**Looking through crystals that contain germanium for the density we are after**

The search runs over 13 crystals that contain germanium. The target density is 3.464 g/cm³, within 0.200 g/cm³. One candidate at a time gets a PW91 calculation in SIESTA. We do know the mean atomic mass of every candidate. The table lists it:

| candidate | structure | mean atomic mass (u) |
|---|---|---|
| Ta2SiGe | Pmmm | 115.65 |
| GeO2 | P6_222 | 34.88 |
| Ni5Ge3 | C2/c | 63.92 |
| SiGeSn2 | Pmm2 | 84.53 |
| Zr2Si3GeN8 | Pm | 32.24 |
| Ca3GeP | Pm-3m | 44.77 |
| Si4GeC3 | P-43m | 27.63 |
| GeBiSbTe4 | I-4m2 | 130.54 |
| Ni4Si3Ge | Pm | 48.96 |
| Zr3Si5Ge8 | Pmm2 | 62.20 |
| Ge5Sn7 | P3m1 | 99.51 |
| Ge2SnC | P-6m2 | 69.00 |
| Li18Si5Ge3 | P3m1 | 18.59 |

Here is a rule of thumb for crystals that contain germanium. When the mean atomic mass is higher, the density is mostly higher, too. Earlier results support this, and we use it to choose.

Take Ni4Si3Ge first. It gives 6.394 g/cm³.

The result is too high, so the next mean atomic mass should be lower. Li18Si5Ge3 has 18.59 u. It gives 1.996 g/cm³.

A linear estimate from the last two points says the mean atomic mass should be about 28.73 u. The closest remaining candidate is Si4GeC3, with 27.63 u. Its result is 3.495 g/cm³.

This meets 3.464 g/cm³ within the tolerance. So the search has found its crystal.